The aim is to find which of 14 crystals of space group C2 that contain phosphorus has a volume per atom of 21.871 Å³, within 0.400 Å³. The volume per atom is calculated with PBEsol in VASP, one candidate at a time. For all candidates, the mean atomic mass is known beforehand:

| candidate | mean atomic mass (u) |
|---|---|
| Ga3In2P5 | 59 |
| Al3Ga6In2SbP12 | 51 |
| Zn2Sn2SbP3 | 73 |
| Al6SbAs2P3 | 44 |
| Hg2GeSnAs2P2 | 101 |
| KCrP2O7 | 24 |
| Zn2Sn2Sb3P | 96 |
| Mg2GeSnAs2P2 | 56 |
| Cd2Ge2As3P | 78 |
| Ga2In4Sb3As2P | 95 |
| Zn4Si3SnP8 | 45 |
| Zn2Sn2SbAs2P | 84 |
| Cd4P6ICl | 66 |
| Ga3InB2P6 | 44 |

Among crystals of space group C2 that contain phosphorus, a higher mean atomic mass has mostly gone with a larger volume per atom in earlier results. The search uses this as a guide. The first candidate is Cd2Ge2As3P, with a volume per atom of 24.293 Å³. The value is above the target. A candidate with a lower mean atomic mass, Cd4P6ICl at 66 u, gives 22.720 Å³. A straight line through the last two points meets the target at a mean atomic mass of about 60 u, so Ga3In2P5 (59 u) is next. It gives 22.052 Å³. With the target of 21.871 Å³ met within tolerance, this crystal ends the search. In total, three runs were made.